At which pressure does the volume per atom of Al2B4PN5 (P3m1) come to 10.48 Å³, within 0.09 Å³? This question is addressed by r2SCAN+D3(BJ) calculations performed with VASP. No settings other than 0, 1.5, 3 and 6 GPa were included in the calculations.

At 0 GPa, the first run returns 12.13 Å³. The result to date is too high. It is established that pressure lowers the volume per atom, so the search continues with 3 GPa, for which a value of 11.05 Å³ is obtained. The last two runs, joined by a straight line, indicate a setting of about 4.6 GPa. The nearest available choice is 6 GPa, returning 10.42 Å³. As this matches 10.48 Å³ within the tolerance, the procedure is complete after three runs.